Search for a target mean nearest-neighbour distance in a set of crystals of three elements

Among 13 crystals of three elements, a crystal with a mean nearest-neighbour distance of 1.69 Å, within 0.04 Å, is sought. The candidates are calculated individually with PET-MAD-S 1.6+D3(BJ) in UPET.

The mean atomic mass of each candidate is already known and is listed below.

```
candidate         mean atomic mass (u)
Mg5Se2S3 (R3m)                      38
Y3Al5N8 (Cmm2)                      32
Ga3InSe4 (Cm)                       80
Al2SiO5 (P-1)                       20
Sn4Se3S5 (Cm)                       73
MgCd2Te3 (I-4m2)                   105
GeBiTe3 (P-31m)                    133
MgSiAs2 (I-42d)                     51
Si3Sn3N8 (P-6)                      39
Ga5As2P3 (R3m)                      59
Cd4HgTe5 (Imm2)                    129
WTeSe (P-6m2)                      130
Ga3InTe4 (P3m1)                    104
```

The selection is guided by a trend seen in earlier results for crystals of three elements: those with a higher mean atomic mass tend to have a larger mean nearest-neighbour distance.

The first candidate is WTeSe, with a mean nearest-neighbour distance of 2.63 Å. Since the value exceeds the target, the next candidate has a lower mean atomic mass. This is Al2SiO5 (20 u), which yields 1.71 Å. This crystal therefore meets the requirement, and the search concludes after two runs.